At which pressure would the shortest interatomic distance of MgTe (zinc blende) come to 2.78 Å, within 0.01 Å? This was determined by LDA calculations in the unnamed plane-wave code. The workflow allowed runs at -2, -1, 0, 0.9, 2.1, 4.5, 9, 15, 22.5 and 30 GPa and at no other settings.

At −2 GPa, the first run gave 2.81 Å. Because pressure usually brings the atoms closer together, a result that was too high indicated which side to search next. The workflow ran 0 GPa and obtained 2.76 Å.

A straight line through the last two runs reached the target at about −0.80 GPa. The nearest setting available was −1 GPa, which gave 2.78 Å. With 2.78 Å at −1 GPa, the target was met. In total, three runs were made.